Which of 13 crystals that contain arsenic has a bulk modulus of 61 GPa, within 1 GPa? The bulk modulus is calculated with PET-OMAD-S in UPET for one candidate at a time. The volume per atom of the candidates, as obtained in earlier calculations, is summarised in the following table.

```
candidate           volume per atom (Å³)
Al2In2Sb3As (Pmm2)                 30.04
Al2In3As5 (Imm2)                   25.94
In7As2P5 (C2)                      26.17
Ga4In3As5N2 (R3m)                  21.32
AlGaInAs3 (P1)                     24.50
AlGa4As5 (R3m)                     22.76
SrMg2As2 (P-3m1)                   24.55
BaMg2BiAs (C2/m)                   29.80
Cd2SiSnAs4 (Aem2)                  25.90
Al4GaAs2P3 (R3m)                   21.36
In3SbAs2 (I-4m2)                   30.30
Al4Sb3As (I-42m)                   27.43
ScTaIn2As2 (F222)                  18.85
```

Within crystals that contain arsenic, earlier results link a larger volume per atom to a smaller value of bulk modulus in most cases. The candidates are chosen accordingly. The first candidate is Al2In3As5, with a bulk modulus of 58 GPa. Because the result is too low, Cd2SiSnAs4 is calculated next. Its volume per atom of 25.90 Å³ is smaller, and it yields 57 GPa. Contrary to the rule of thumb, Cd2SiSnAs4 lies further from the target than the previous candidate. Other factors besides the volume per atom evidently matter, and the search goes on. To raise the value, the next candidate is SrMg2As2, with a smaller volume per atom of 24.55 Å³. Its result is 48 GPa. The result for SrMg2As2 moved away from the target, against the rule of thumb, so the volume per atom does not account for everything. The search continues. Because the result is too low, Al4GaAs2P3 is calculated next. Its volume per atom of 21.36 Å³ is smaller, and it yields 76 GPa. A linear estimate from the last two results puts the target near a volume per atom of 23.07 Å³. The nearest remaining candidate is AlGa4As5 (22.76 Å³), which yields 64 GPa. Too high a value calls for a larger volume per atom, so AlGaInAs3 (24.50 Å³) follows. It gives 61 GPa. This crystal fulfils the condition, which concludes the search.